The aim was to find the strain along [0001] under uniaxial stress at which the volume per atom of AlInSbN (P3m1) reached 22.017 Å³ within 0.020 Å³. This was determined from PET-OMat-S calculations in UPET. The grid of settings comprised -2, -1, 0, +1 and +2 % only.

At -1 %, the initial calculation yielded 22.114 Å³.

The run so far had given a value that was too high. The next setting, -2 %, was taken on the side indicated because stretching a crystal usually gives it more volume. It yielded 22.022 Å³.

This agreed with the target of 22.017 Å³ within the tolerance, and no more runs were needed after two runs.